## Screening crystals that contain germanium for a chosen effective electron mass

I searched 13 crystals that contain germanium for one with an effective electron mass of 0.57 mₑ, allowing 0.06 mₑ either way. The effective electron mass of each candidate came from a separate vdW-DF-cx calculation in SIESTA 5.4.2. Previous calculations provide the band gap of all candidates, as follows:

```
candidate	band gap (eV)
TiGe2O6 (C222)	3.805
Sc4GeTe7 (P-3m1)	0.398
GeC2O6 (C2)	3.871
GePbO2 (Cm)	1.312
GePbO2 (P4mm)	0.887
Ge4Se3S (Pm)	0.661
GeSnS2 (Cmc2_1)	0.630
SrMgGe (half-Heusler)	0.864
GeSnS4 (P-3m1)	0.361
ZrGeO4 (P2_1/c)	2.696
MgZn2Ge3O6 (P3m1)	0.804
Ti2GeO6 (C222)	3.755
Si3GeO8 (Pmmm)	3.402
```

The choice is guided by earlier results for crystals that contain germanium: in those, a larger band gap mostly came with a larger effective electron mass.

The first candidate is GePbO2 (Cm), and its effective electron mass comes out at 0.49 mₑ.

The result is below the target. I therefore moved to a crystal with a larger band gap, namely ZrGeO4 (2.696 eV), which gives 0.58 mₑ.

That is close enough to 0.57 mₑ, so the search stops with this crystal.